# Which of the crystals of three elements has the required density

Among 12 crystals of three elements, we want the one whose density lies within 0.200 g/cm³ of 5.172 g/cm³. We calculate the density for one candidate at a time with LDA, using VASP 6.6.1.

The mean atomic mass is already known for every candidate and is listed below.

| candidate | mean atomic mass (u) |
|---|---|
| ZrTiSe4 (I-4m2) | 75.83 |
| CaTiO3 (cubic perovskite) | 27.19 |
| Mg4Bi2Se (P4/mmm) | 84.88 |
| Zr4CN3 (Cmmm) | 52.37 |
| Rb3TaO8 (I-42m) | 47.11 |
| ZnCdTe2 (P-4m2) | 108.25 |
| ZrPtSi (Pnma) | 104.80 |
| Lu3In2P5 (C2/m) | 90.94 |
| Cd2SbBr (P3m1) | 106.62 |
| SiPb2N4 (Pm) | 71.22 |
| B4SbAs3 (Cm) | 48.72 |
| In3Ni2Au (Cmmm) | 109.80 |

Among crystals of three elements, a higher mean atomic mass has mostly gone with a higher density in earlier results, and this guides which candidate to try next.

The first candidate is CaTiO3, and its density comes out at 4.074 g/cm³.

Since the value is too low, the next choice is Rb3TaO8, whose mean atomic mass of 47.11 u is higher. It yields 5.091 g/cm³.

This is close enough to the target, and the search among the candidates ends here after two runs.